A crystal with a chosen elastic constant C13 among crystals that contain lead

Among 10 crystals that contain lead, which one has an elastic constant C13 of 85 GPa to within 2 GPa? I find out by calculating candidates one by one with PBEsol, in the unnamed plane-wave code.

The formation energy of each candidate is known from earlier calculations and is listed below.

```
candidate   structure  formation energy (eV/atom)
MgPb2Br6        P-31m                       −1.17
Pb4TeSe2S        P3m1                       −0.34
AuPb        NiAs type                       −0.07
NaLaPb2O6      P4/mmm                       −1.57
MgPbO3            R3c                       −1.66
ZrTiSnPbO6        R3m                       −2.43
CdPbAs2         I-42d                        0.07
TiSnPb2O6        P4mm                       −1.92
GePb2C           P3m1                        1.04
LiPbP        P4_2/mmc                       −0.13
```

Among crystals that contain lead, a higher formation energy has mostly gone with a lower elastic constant C13 in earlier results. I let this guide which candidate to try.

Beginning with MgPb2Br6, I get 28 GPa. The result stays under the target, so the next candidate should have a lower formation energy. For TiSnPb2O6, with −1.92 eV/atom, I get 85 GPa. This crystal fits 85 GPa, and it ends the search after two runs.